At which thickness of a film with (001) faces does the band gap of TiO2 (rutile) reach 2.69 eV, within 0.03 eV? To answer this, we ran LDA calculations in CP2K. Keep in mind that results exist only at 5.8, 8.8, 11.7 and 14.6 Å.

The first run, at 8.8 Å, gives 2.41 eV. Too low so far. To see which way the value moves, we add a run at 11.7 Å, which gives 2.25 eV.

The direction was wrong. Going the other way, the next run at 5.8 Å gives 2.67 eV. That result is within the tolerance, which ends the search.